For GaInSe2 (P3m1), the biaxial strain in the (0001) plane is sought that brings the band gap to 0.620 eV, within 0.020 eV, using PBE+D3(BJ) calculations in GPAW. No setting other than -0.75, 0, +0.75 and +1.5 % can be run.

The first run, at 0 %, gives 0.460 eV. Below the target, and with one run the way to go is unclear. The run at +0.75 % gives 0.318 eV.

The linear estimate from the last two runs is about -0.85 %. The closest setting available is -0.75 %, which gives 0.607 eV. The value falls within the tolerance, and no further runs are needed.